Target: a density of 6.85 g/cm³ for BaSrZrHfO6 (R-3m), within 0.01 g/cm³. Calculations with PET-MAD-S 1.6 in UPET 0.3.1 search over strain along [1-100] under uniaxial stress. The search is limited to runs at -2, -1, 0, +1 and +2 %.

At 0 %, the result is 6.81 g/cm³. It is known that stretching a crystal usually lowers its density. With the current value too low, the next setting is -1 %, giving 6.84 g/cm³. This is within tolerance of the target, 6.85 g/cm³, and the search ends after two runs.